## Finding a crystal with a wanted band gap among crystals that contain sulfur

We searched 14 crystals that contain sulfur for a band gap of 5.757 eV within 0.200 eV, calculating one candidate at a time with SCAN in VASP. Each candidate with its known mean atomic mass:

| candidate | structure | mean atomic mass (u) |
|---|---|---|
| HfS2 | fluorite | 81 |
| Hg4Se3S | P3m1 | 134 |
| LaSO | Cmce | 62 |
| BaTiS3 | Amm2 | 56 |
| NaReS4 | I4_1/amd | 56 |
| CaSO4 | F-43m | 23 |
| Cd5HgS6 | Pm | 80 |
| GeS | rock salt | 52 |
| InS | rock salt | 73 |
| SnS2 | Fd-3m | 61 |
| Hg2SeS | R3m | 128 |
| Cd4TeSe2S | Pm | 96 |
| MgS | wurtzite | 28 |
| SrS | rock salt | 60 |

Following earlier results for crystals that contain sulfur, in which a higher mean atomic mass mostly came with a smaller band gap, the choice is made accordingly.

Starting with MgS, the band gap comes out as 4.185 eV.

Below the target, hence CaSO4 next, whose mean atomic mass of 23 u is lower. Result: 5.663 eV.

That is within tolerance. This crystal is the one looked for, and the search ends.